# AlGaCdS4 (I-4): biaxial strain in the (110) plane required for a target minimum direct gap

For AlGaCdS4 (I-4), the aim is a minimum direct gap of 2.291 eV, within 0.008 eV, by adjusting the biaxial strain in the (110) plane. Each run is calculated with PBEsol in GPAW. Runs could be performed at -3, -2, -1 and 0 % and at no other settings.

The first run, at 0 %, gives 2.363 eV.

The value from the first run, made at an extreme setting, exceeds the target. With the search thus confined to one side, -2 % follows and gives 2.290 eV.

The result meets the target of 2.291 eV within the tolerance, so the search stops here.